Our task is to find, among 13 crystals of four elements, a crystal whose effective hole mass is 1.3 mₑ, within 0.1 mₑ. We use mTASK in VASP 6.6.1 and calculate one candidate after another. The crystal structures themselves come from an earlier relaxation with r2SCAN, a separate method. The table below lists the minimum direct gap for each candidate, taken from earlier calculations.

```
candidate  structure  minimum direct gap (eV)
Li2TaBiO6         R3                    2.627
Al2GaAsP2      I-4m2                    2.779
Zn3TeSeS        Imm2                    2.679
Cd3TeSeS        Imm2                    2.040
LiHfAlPd       F-43m                    1.810
Si2GeSnO8         Pm                    4.178
TiSi2GeO8         Pm                    2.431
CaMg2SbN      P4/mmm                    1.250
ZrSi2GeO8         Pm                    2.877
CaMg2BiN      P4/mmm                    0.872
LiTiAlPd       F-43m                    1.522
Ca2HgC3N6       C2/m                    2.429
AlGa2As2P       P3m1                    2.168
```

Here is a helpful pattern from earlier results: among crystals of four elements, the minimum direct gap and the effective hole mass mostly rise together. So we let the minimum direct gap guide our choice.

We start with CaMg2BiN. Its effective hole mass comes out as 0.2 mₑ. Too low. So we look for a larger minimum direct gap and choose Cd3TeSeS, at 2.040 eV. Its result is 0.4 mₑ. Since the result is too low, the next candidate should have a larger minimum direct gap. We take Al2GaAsP2 (2.779 eV) and get 0.3 mₑ. Al2GaAsP2 moved us away from the target, which the rule of thumb did not predict. This shows that the minimum direct gap is only part of the story. We continue the search. To bring the value up, we go to a crystal with a larger minimum direct gap: Si2GeSnO8, at 4.178 eV. This gives 1.4 mₑ. So this is the crystal we were looking for, and the search stops here after four runs.